Using UPET with PET-OMAD-S, we look for the biaxial strain in the (100) plane at which the in-plane stress of MgZr2PbS6 (Pmm2) comes to -0.403 GPa, to within 0.070 GPa. At settings other than -1, -0.5, +0.5 and +1 %, no runs can be done.

With +0.5 % as the starting point, the value is 0.283 GPa. The value so far is too high. Since more stretching needs more tensile stress, the next run moves to -1 %, which gives -0.734 GPa.

By a linear estimate, the target lies at about -0.51 %. Running at the nearest setting, -0.5 %, yields -0.381 GPa. This falls within the tolerance, so the search for -0.403 GPa ends with three runs.